## Looking for the biaxial strain in the (001) plane that gives HfO2 (P2_1/c) the wanted density

At which biaxial strain in the (001) plane does the density of HfO2 (P2_1/c) come to 9.785 g/cm³, give or take 0.030 g/cm³? We answer this with PBEsol runs in VASP. The available settings are limited to 0, +1.5, +3 and +4.5 %, and the answer must be sought among these.

Run 1 at 0 % gives 10.325 g/cm³. With the value too high and knowing that stretching a crystal usually lowers its density, we step over to +1.5 %. That run gives 10.155 g/cm³.

Drawing a straight line through the last two points puts the target near +4.8 %. So next is +4.5 %: 9.788 g/cm³. This falls within the tolerance of the target, and the search ends after three runs.